### Screening crystals of three elements for a wanted minimum direct gap

Task: find which of 14 crystals of three elements has a minimum direct gap of 4.379 eV within 0.300 eV, calculating the minimum direct gap with GLLB-SC in GPAW 26.7.0 for one candidate at a time. All structures had been relaxed with PBEsol first. Each candidate's mean atomic mass is known beforehand and given below.

| candidate | mean atomic mass (u) |
|---|---|
| KNbO3 (Amm2) | 36.00 |
| ZnSnN2 (Pna2_1) | 53.03 |
| MgCO3 (R-3c) | 16.86 |
| Al3AsP2 (P3m1) | 36.30 |
| Ti3Si3N8 (R3) | 24.28 |
| HfSn3O8 (Pmmm) | 55.22 |
| ZnCdSe2 (R3m) | 83.93 |
| Zn3Se2S (P3m1) | 64.36 |
| GeB12C2 (Cm) | 15.09 |
| KHF2 (I4/mcm) | 19.53 |
| SrCaO2 (P-6m2) | 39.92 |
| ZrSi5N8 (Pm) | 24.55 |
| SrTiO3 (P4mm) | 36.70 |
| ZrSnS4 (I-4) | 56.36 |

In earlier results for crystals of three elements, mean atomic masses and minimum direct gaps mostly move in opposite directions, a higher mean atomic mass going with a smaller minimum direct gap. This guides the choice.

First: ZnSnN2, giving 0.886 eV. Below the target, so a lower mean atomic mass is needed: KNbO3, at 36.00 u, gives 4.851 eV. By a straight line through the last two results, the target lies at a mean atomic mass of about 38.03 u, so SrTiO3 (36.70 u) is next: 4.324 eV. So this crystal is the one sought.